The question is at which pressure the lattice parameter b of ZrTi9Ge6 (Amm2) reaches 13.3425 Å, within 0.0100 Å. I answered it with r2SCAN calculations in VASP. You can't pick an arbitrary value here. Runs are possible only at 0, 3, 6 and 9 GPa.

The first run, at 9 GPa, gives 13.1229 Å. The value so far is too low. Since pressure usually shortens the lattice parameters, the next setting to try is 6 GPa, and that gives 13.1910 Å. From the last two results, a straight line hits the target at roughly -0.7 GPa. The nearest setting, 0 GPa, gives 13.3450 Å. That meets the target within the tolerance, and the search ends here.